We look for a crystal with a volume per atom of 13.9 Å³, within 0.2 Å³, among 10 crystals that contain oxygen, calculating one candidate after another with MACE-MPA-0 in MACE. For every candidate, the mean atomic mass is known in advance:

```
candidate      structure  mean atomic mass (u)
PbZrO3              Pnma                    69
TiO2                C2/m                    27
LiAgO           P6_3/mmc                    44
BaHf2O5             C2/m                    72
NaLiNb2O6            R3m                    31
HfV2O6             P-3m1                    42
Mg3AlGaO6            R3m                    24
Li4SO3              P3m1                    13
Ba4ZrTiSn2O12     I4/mmm                    56
AlInO3               R3c                    38
```

The choice is guided by what earlier results show for crystals that contain oxygen: those with a higher mean atomic mass mostly also have a larger volume per atom.

For BaHf2O5, the first crystal calculated, the volume per atom is 15.3 Å³. Since the value is above the target, a crystal with a lower mean atomic mass comes next. Ba4ZrTiSn2O12, whose mean atomic mass is 56 u, yields 14.4 Å³. Joining the last two results with a straight line gives a mean atomic mass of about 47 u for the target, and among the remaining crystals LiAgO (44 u) lies nearest. Its result is 11.7 Å³. The search ends here without a match. Judging by the results so far and the rule that steered the search, the crystal we are after should have a mean atomic mass between 44 u and 56 u, yet none of the candidates still untried falls in that window. The nearest result came from Ba4ZrTiSn2O12, at 14.4 Å³.